For Ga2S3 (Cc) I wanted the pressure at which the lattice parameter b reaches 6.089 Å, within 0.020 Å. I searched for it with PBEsol calculations in GPAW. The settings are limited to 0, 2, 4 and 8 GPa, so any run has to use one of them.

I started at 2 GPa, which gave 6.303 Å. At this point the result was too high. It is known that pressure usually shortens the lattice parameters, and that told me which side to search on. The next setting was 4 GPa, with a result of 6.219 Å. A straight line through the last two runs reaches the target at about 7.1 GPa. The nearest setting available is 8 GPa, and it gave 6.097 Å. Since this lies within the tolerance, no further runs were needed. The search took three runs in total.

All runs mentioned so far are listed below in the order in which they were run.

```
pressure (GPa),b (Å)
2,6.303
4,6.219
8,6.097
```